The aim was to find the biaxial strain in the (0001) plane at which the minimum optical phonon frequency of Pd (P6_3/mmc) reached 57.4 cm⁻¹, within 0.4 cm⁻¹. This was determined by calculations with PET-OMat-S in UPET 0.3.1. Runs were possible only at the following settings: 0, +1, +2 and +3 %.

A first calculation was carried out at +1 % and gave 54.6 cm⁻¹. Being too low, the result called for a second run, since one run alone did not indicate the direction. At +3 %, the value was 60.1 cm⁻¹. A linear estimate from the last two runs placed the target near +2.0 %. The run was made at the closest available setting, +2 %, and gave 57.6 cm⁻¹. This met the target of 57.4 cm⁻¹ within the tolerance, and no further runs were made.